Finding the biaxial strain in the (001) plane at which FePt3 (Cmmm) reaches a target mean nearest-neighbour distance

The goal is a mean nearest-neighbour distance of 2.665 Å for FePt3 (Cmmm), within 0.003 Å, by adjusting the biaxial strain in the (001) plane. The runs below were done with PBEsol in VASP 6.6.1. Only the following settings can be run: 0, +1.5, +3 and +4.5 %.

Starting at 0 %, the calculation gives 2.716 Å. The first run used a setting at one end of the range, and its value came out too high. That leaves only the settings on one side, so the next run uses +1.5 %. It gives 2.711 Å. The last step went the right way but not far enough, so the next run is at +4.5 %, further on. It gives 2.665 Å. That counts as a match for the target, and the search is finished after three runs.